We calculate the minimum direct gap of Al3In3As4P2 (Cm) with PBEsol in GPAW at several values of the biaxial strain in the (010) plane until it equals 1.006 eV within 0.020 eV. The calculations can be run at -0.8, 0, +0.8 and +1.6 % and at no other setting.

A first run at +1.6 % yields 0.603 eV.
Since the first run, at an end setting, already gave a value that is too low, only one side is left. Next: +0.8 %, giving 0.744 eV.
The last two runs, joined by a straight line, point to about -0.69 %. At -0.8 %, the closest available, the result is 1.007 eV.
The target of 1.006 eV is met within the tolerance, and the search stops here.